## Screening crystals that contain yttrium by minimum direct gap

This search goes through 12 crystals that contain yttrium to find one with a minimum direct gap of 3.9 eV, within 0.1 eV. Candidates are calculated one by one with r2SCAN, using VASP 6.6.1.

Before choosing, we collect what is already known. Earlier calculations provide the formation energy for each candidate:

| candidate | formation energy (eV/atom) |
|---|---|
| LaY2Sc3O9 (Cm) | -3.77 |
| K2Y2S3O (Pm) | -2.35 |
| Y4InN5 (R-3m) | -1.62 |
| Y2ScAlO6 (P4/mmm) | -3.45 |
| YScIn4N6 (Cm) | -0.70 |
| Y5GaN6 (Amm2) | -1.58 |
| YGa5N6 (P-3m1) | -0.41 |
| YTlSe2 (R-3m) | -1.63 |
| YAlN2 (P4/nmm) | -1.48 |
| YBiO3 (P-3m1) | -2.53 |
| YAl2GaN4 (P-42m) | -1.25 |
| Ba2YInSe5 (Cmc2_1) | -1.93 |

Among crystals that contain yttrium, a higher formation energy mostly goes with a smaller minimum direct gap, as earlier results show. We use this to choose among the candidates.

Starting with YGa5N6, we obtain 1.3 eV. The result is below the target. The next choice is a crystal with a lower formation energy: Y2ScAlO6, at -3.45 eV/atom. It gives 2.9 eV. Too low. Following the rule of thumb, we pick LaY2Sc3O9, with a lower formation energy of -3.77 eV/atom. The result is 3.9 eV. This result is within the tolerance, so this is the crystal being sought.